Using the unnamed code and r2SCAN+rVV10, the minimum direct gap of 13 crystals that contain lead is calculated one candidate at a time until a value of 0.771 eV within 0.100 eV is found. All structures had previously been relaxed using PBEsol. Values of mean atomic mass, already known, are tabulated for the candidates below.

```json
[
  {"candidate": "Pb2Bi2Te5", "structure": "Cm", "mean atomic mass (u)": 163.4},
  {"candidate": "ZnHgPb2S4", "structure": "Cm", "mean atomic mass (u)": 101.1},
  {"candidate": "Ti2SnPbO6", "structure": "P4/mmm", "mean atomic mass (u)": 51.8},
  {"candidate": "CdPbS2", "structure": "Cm", "mean atomic mass (u)": 95.9},
  {"candidate": "Zr3Ti2Pb5O15", "structure": "Cm", "mean atomic mass (u)": 65.8},
  {"candidate": "ZnPbS2", "structure": "R-3m", "mean atomic mass (u)": 84.2},
  {"candidate": "Sc2Pb2Te5", "structure": "Cm", "mean atomic mass (u)": 126.9},
  {"candidate": "CdPbSe2", "structure": "Cm", "mean atomic mass (u)": 119.4},
  {"candidate": "Pb3SeS2", "structure": "P-3m1", "mean atomic mass (u)": 127.4},
  {"candidate": "Pb7Te2S5", "structure": "C2/m", "mean atomic mass (u)": 133.3},
  {"candidate": "Zr2TiPb3O9", "structure": "Amm2", "mean atomic mass (u)": 66.4},
  {"candidate": "Ge2PbTe2Se", "structure": "P1", "mean atomic mass (u)": 114.4},
  {"candidate": "Li2WPbO6", "structure": "P4/m", "mean atomic mass (u)": 50.1}
]
```

Earlier results for crystals that contain lead show that those with a higher mean atomic mass mostly have a smaller minimum direct gap. For crystals that contain lead, this is used to guide the choice. For Zr2TiPb3O9, the first candidate, a minimum direct gap of 3.258 eV is obtained. As the last value lies above the target, Pb2Bi2Te5, with a higher mean atomic mass of 163.4 u, follows. It yields 0.317 eV. As the last value lies below the target, Pb3SeS2, with a lower mean atomic mass of 127.4 u, follows. It yields 0.508 eV. From a straight line through the two most recent points, a mean atomic mass of about 77.8 u is expected to meet the target. Among those left, ZnPbS2 (84.2 u) is nearest, and its result is 1.344 eV. A straight line through the last two results puts the target at a mean atomic mass of about 113.8 u. Of the remaining candidates, Ge2PbTe2Se comes nearest (114.4 u) and gives 0.777 eV. This crystal is therefore the one sought, and the search ends after five runs.